Target: a maximum zone-centre phonon frequency without LO shift of 732.9 cm⁻¹, within 20.0 cm⁻¹, among 9 crystals that contain germanium. Candidates are computed one by one using PET-OMat-S in UPET.

From earlier calculations, the candidates have the following mean nearest-neighbour distances:

| candidate | structure | mean nearest-neighbour distance (Å) |
|---|---|---|
| Cd2Ge2Te3Se | Pmmm | 2.9508 |
| Ga2Ge2Te5 | Cm | 2.7302 |
| Nb3Ni3Si2GeSn | Pm | 2.4037 |
| Ge3C | P-6m2 | 2.1262 |
| GaCdGeH | P3m1 | 2.0972 |
| ZrIr6Si3Ge3 | P-6m2 | 2.5121 |
| MnCo2CuGe2 | P-3m1 | 2.4348 |
| WSiGe | Cmcm | 2.6533 |
| Hf4Pt7Ge6 | Im-3m | 2.6833 |

For crystals that contain germanium, earlier results mostly pair a larger mean nearest-neighbour distance with a lower maximum zone-centre phonon frequency without LO shift, and this guides the search.

For MnCo2CuGe2, the first candidate, the result is 275.4 cm⁻¹.

Below the target, hence Ge3C next, whose mean nearest-neighbour distance of 2.1262 Å is smaller. Result: 726.7 cm⁻¹.

This lies close enough to the target of 732.9 cm⁻¹, which makes this crystal the answer.